The question is which of 13 crystals that contain aluminium has a formation energy within 0.0400 eV/atom of -0.9198 eV/atom. PET-OMat-S+D3(BJ) calculations in UPET are done for one candidate at a time.

Values of the mean nearest-neighbour distance from earlier calculations are available for the candidates and are summarised below.

```
candidate      structure  mean nearest-neighbour distance (Å)
Al4Se3S             P3m1                                 2.42
Al5BiSb4             R3m                                 2.67
InAlN2             P-4m2                                 1.98
Al7Sb3As4            R3m                                 2.51
Al2GaSbAs2          P3m1                                 2.49
Al2InSbP2           Imm2                                 2.44
Al3GaBi2Sb2           C2                                 2.69
Al2GaInSb2As2         Pm                                 2.55
YAlSe3              Imma                                 2.58
AlGa2N3               R3                                 1.92
GaAlSb2               Cm                                 2.66
AlGa2BP4              Pm                                 2.17
Al2GaIn2N5            Cm                                 1.95
```

The choice was guided by earlier results for crystals that contain aluminium, in which a larger mean nearest-neighbour distance mostly comes with a higher formation energy. The first candidate is Al5BiSb4, with a formation energy of -0.0035 eV/atom. Because the result is too high, InAlN2 is calculated next, as its mean nearest-neighbour distance of 1.98 Å is smaller. It gives -0.7308 eV/atom. The value exceeds the target. Next is AlGa2N3, whose mean nearest-neighbour distance is smaller, at 1.92 Å. The result is -0.9269 eV/atom. The result matches the target of -0.9198 eV/atom, so this is the crystal sought. The search took three runs.